Among 14 crystals that contain nitrogen, we look for one with an effective electron mass of 0.50 mₑ, within 0.01 mₑ. The effective electron mass is calculated with LDA in Quantum ESPRESSO for one candidate after another. Below is the band gap of each candidate, taken from earlier calculations.

\begin{tabular}{lrr}
\hline
candidate & structure & band gap (eV) \\
\hline
Ge5SnN8 & R-3m & 1.5 \\
Sc5GaN6 & P-62m & 0.7 \\
BeCdNCl & P3m1 & 0.5 \\
InB2PN2 & P3m1 & 0.5 \\
InB2N3 & P3m1 & 0.5 \\
BN & R3m & 3.9 \\
Sc2Al3GaN6 & P3m1 & 0.9 \\
ZrGe5N8 & R-3m & 1.0 \\
Sc2AlInN4 & R-3m & 1.3 \\
ScInN2 & Cm & 1.5 \\
YGaBiN3 & P3m1 & 0.5 \\
BN & P6\_3/mmc & 3.4 \\
Al2GaN3 & P-3m1 & 2.9 \\
AsNO & I2\_12\_12\_1 & 2.1 \\
\hline
\end{tabular}

Among crystals that contain nitrogen, a larger band gap has mostly gone together with a larger effective electron mass in earlier results, and this guides our choice. We begin with ScInN2, for which the calculation gives 0.25 mₑ. We fall short of the target, so the next candidate is BN (R3m), with a larger band gap of 3.9 eV. Its result is 0.49 mₑ. This value is within the tolerance, so this crystal is the one we wanted.